## Finding the right thickness of a film with (001) faces for the minimum direct gap of SnF2 (P4_12_12)

The question was at which thickness of a film with (001) faces the minimum direct gap of SnF2 (P4_12_12) reaches 3.16 eV, to within 0.03 eV. I've tried to answer it with PBE calculations in the unnamed plane-wave code. Bear in mind that the only settings available for runs are 6.4, 10.7, 15 and 19.3 Å.

To begin with I did a run at 10.7 Å and got 3.31 eV.

Since the result is above the target and one run says nothing about the direction, I ran a second calculation at 15 Å, which came to 3.43 eV.

Moving that way made matters worse, so the next run was on the other side, at 6.4 Å, and it came out at 3.15 eV.

That falls within the tolerance, so no further runs were needed.